Question: at which biaxial strain in the (10-10) plane does the maximum zone-centre phonon frequency without LO shift of GaInCu2O4 (P-3m1) reach 639.80 cm⁻¹, within 2.00 cm⁻¹? Calculations with PBE in the unnamed plane-wave code are used to answer it. Runs are available only at 0, +0.8, +1.6 and +2.4 %.

A first calculation at +1.6 % returns 657.42 cm⁻¹. A second point is needed to find the direction, as the value is too high. At +0.8 % it is 673.98 cm⁻¹. On a linear estimate the target lies at about +2.45 %. Running at the nearest available setting, +2.4 %, yields 641.04 cm⁻¹. The result meets the target (639.80 cm⁻¹) within tolerance. Search complete.

Below is the complete list of runs, kept in the order they were performed.

```
strain (%),"max. phonon at Γ, no LO shift (cm⁻¹)"
1.6,657.42
0.8,673.98
2.4,641.04
```